## Looking through crystals that contain hafnium for the mean nearest-neighbour distance we are after

Take 12 crystals that contain hafnium. We look for a mean nearest-neighbour distance of 1.9834 Å, with a tolerance of 0.0200 Å. We calculate one crystal after another with PBE in VASP.

Each candidate comes with a known mean atomic mass. The table shows these values.

| candidate | structure | mean atomic mass (u) |
|---|---|---|
| HfSiN2 | P-6m2 | 58.65 |
| ZrHf2O6 | P-3m1 | 60.47 |
| ZrHfTi2N4 | P4mm | 52.68 |
| Hf3Ti5N8 | P4/mmm | 55.43 |
| HfCrC | Pnma | 80.83 |
| HfTiV2Se8 | Cmm2 | 80.00 |
| HfPdGe | P4/nmm | 119.18 |
| HfSi | P6_3/mmc | 103.29 |
| HfV2WO8 | Pmmm | 49.35 |
| Hf2NbN2 | R3m | 95.58 |
| HfTeS | F-43m | 112.72 |
| Lu2Hf2O7 | Fd-3m | 74.45 |

For crystals that contain hafnium, a higher mean atomic mass mostly goes with a larger mean nearest-neighbour distance. That is what earlier results show. So it guides which candidate we pick.

First up is ZrHfTi2N4, which gives 2.1191 Å.

Above target. We go to HfV2WO8, with its lower mean atomic mass of 49.35 u, and get 1.9813 Å.

That result falls inside the tolerance. The search ends here with this crystal, after two runs.